For a set of 9 films that contain gallium, the task is to find one with a surface energy of 0.623 J/m², within 0.010 J/m². Candidates are calculated one by one with PET-MAD-S 1.6 in UPET 0.3.1. The mean nearest-neighbour distance of each candidate is known from earlier calculations and is listed in the table below.

| candidate | crystal structure | film | mean nearest-neighbour distance (Å) |
|---|---|---|---|
| GaBi(110) | zinc blende | 9.1 Å | 2.744 |
| ScGaN2(010) | Pmc2_1 | 5.9 Å | 1.971 |
| Al3GaSb3P(010) | Cm | 10.6 Å | 2.505 |
| Ga3InSb4(11-20) | R3m | 8.9 Å | 2.665 |
| GaInBiSb(11-20) | R3m | 9.1 Å | 2.738 |
| Ga2In3As2P3(010) | Imm2 | 4.1 Å | 2.418 |
| GaIn2As2P(010) | Cm | 8.3 Å | 2.449 |
| AlGaSbAs(11-20) | R3m | 6.3 Å | 2.490 |
| GaInAsP(010) | Cm | 8.1 Å | 2.423 |

The choice was guided by earlier results for films that contain gallium, among which those with a larger mean nearest-neighbour distance mostly have a lower surface energy. For the first candidate, AlGaSbAs(11-20), the result is 0.685 J/m². The value lies above the target. The next candidate, Al3GaSb3P(010), has a larger mean nearest-neighbour distance of 2.505 Å and gives 0.631 J/m². This is within the tolerance, and the search ended after two runs with this crystal.